# The in-plane stress of CaMnF4 (I4/mcm) as a function of biaxial strain in the (001) plane: locating the target

This part of the work searches over biaxial strain in the (001) plane for CaMnF4 (I4/mcm) until its in-plane stress matches -3.4 GPa to within 0.3 GPa, using PBE calculations in the unnamed code. For now, the set of settings we can run is limited to -2.4, -1.2, +1.2 and +2.4 %.

First up is the run at +2.4 %, which gives 2.9 GPa. Our current value is too high, and more stretching needs more tensile stress. That tells us which side to search, so the next setting was +1.2 %, giving 1.5 GPa. A straight line through the last two runs reaches the target at about -3.0 %. The nearest setting we can use is -2.4 %, which gives -3.6 GPa. That is within the tolerance, so the search ends here after three runs.

Here are all the runs so far, in the order they were made.

```
strain (%)  in-plane stress (GPa)
2.4                           2.9
1.2                           1.5
-2.4                         -3.6
```